To find which of 15 crystals that contain indium has a Fermi velocity of 4.82 ×10⁵ m/s within 0.30 ×10⁵ m/s, candidates are calculated one at a time with SCAN in VASP. Before these calculations, the structures were relaxed with a different method, PBE.

The table below gives the mean atomic mass of every candidate, which is known in advance.

| candidate | mean atomic mass (u) |
|---|---|
| InAg2Au (Heusler) | 131.88 |
| AlInAsN (Pmm2) | 57.68 |
| In2SbAs (P-4m2) | 106.58 |
| InAuPdPt (Pmm2) | 153.32 |
| InCuAg2 (P3m1) | 98.53 |
| InNi2Sb (Immm) | 88.49 |
| InSb (Immm) | 118.29 |
| In2Ag (R3m) | 112.50 |
| ZrInNiAu (P4mm) | 115.43 |
| InSb (NiAs type) | 118.29 |
| InBSbP (Pmm2) | 69.59 |
| InCuO2 (P4mm) | 52.59 |
| InAgO2 (P4/mmm) | 63.67 |
| In2TeC (R-3m) | 92.31 |
| GaInAsN (P3m1) | 68.37 |

Among crystals that contain indium, a higher mean atomic mass has mostly gone with a higher Fermi velocity in earlier results, and the search uses this as a guide.

1. Starting with InAgO2, the Fermi velocity comes out at 8.55 ×10⁵ m/s.
2. To bring the value down, a crystal with a lower mean atomic mass is chosen: InCuO2, at 52.59 u. It gives 5.08 ×10⁵ m/s.

This crystal is the one that was looked for, so the search ends after two runs.